Suppose we need the mean nearest-neighbour distance of TiCrCo2Sb2 (R3m) to be 2.520 Å, within 0.001 Å. We find the strain along [11-20] under uniaxial stress that achieves this by calculating with SevenNet-0 in SevenNet at one setting after another. Only a fixed set of settings is available for the runs, namely 0, +0.5, +1 and +1.5 %.

At 0 %, the starting point, the calculation yields 2.526 Å.

With the starting setting at one extreme and its result too high, the remaining options all lay in one direction. Following that direction, +1 % was run next and gave 2.520 Å. This meets the target: at +1 %, the value is 2.520 Å. The search took two runs.